Locating a target volume per atom among crystals of space group P6_422

Among 10 crystals of space group P6_422, one with a volume per atom of 19.22 Å³, within 0.70 Å³, is sought. The volume per atom is calculated for one candidate after another with MACE-MPA-0 in MACE. The mean atomic mass of each candidate is already known and is listed below.

```
candidate  mean atomic mass (u)
NbSi2                        50
TaSi2                        79
SiO2                         20
ZnTe                         96
LuPO4                        45
MgTe                         76
VSi2                         36
CdTe                        120
GeO2                         35
VGa2                         63
```

It is known from earlier results for crystals of space group P6_422 that the volume per atom is mostly larger when the mean atomic mass is higher. The search is directed accordingly.

The search starts with NbSi2, giving 14.68 Å³. As the value is too low, MgTe is calculated next, its mean atomic mass being higher at 76 u. The result is 30.16 Å³. From a linear estimate through the last two results, the target corresponds to a mean atomic mass of about 58 u. The closest remaining candidate is VGa2, with 63 u, which yields 15.04 Å³. From the results so far and the rule that guided the search, the wanted crystal is expected to have a mean atomic mass between 63 u and 76 u. No untried candidate falls in this range, so the search is ended here. The closest result was obtained for VGa2, with 15.04 Å³.